## Which of the crystals of space group I4/mmm reaches the target c-axis Drude plasma energy

We ask which of 11 crystals of space group I4/mmm has a c-axis Drude plasma energy of 6.5 eV, within 0.1 eV, and calculate the c-axis Drude plasma energy one candidate at a time with PBEsol in GPAW 26.7.0. Previous calculations supply the Fermi velocity for each candidate, listed here.

```
candidate  mean Fermi velocity (×10⁵ m/s)
Al3Ag                               13.31
LaC2                                 7.46
CuPt3                                2.60
TaW2                                 8.12
Hf2Au                                4.93
NbW2                                 8.39
V2Al                                 2.77
TaMo2                                7.88
VW2                                  7.05
Hf2Ag                                4.62
LaGe2                                6.15
```

Among crystals of space group I4/mmm, a higher Fermi velocity mostly goes with a higher c-axis Drude plasma energy, according to earlier results. The search uses this to pick the next candidate.

The first candidate is Hf2Au, and its c-axis Drude plasma energy comes out as 3.5 eV.

The value falls short, so we move to TaW2, with a higher Fermi velocity of 8.12 ×10⁵ m/s. It returns 6.5 eV.

The search therefore ends with this crystal after two runs.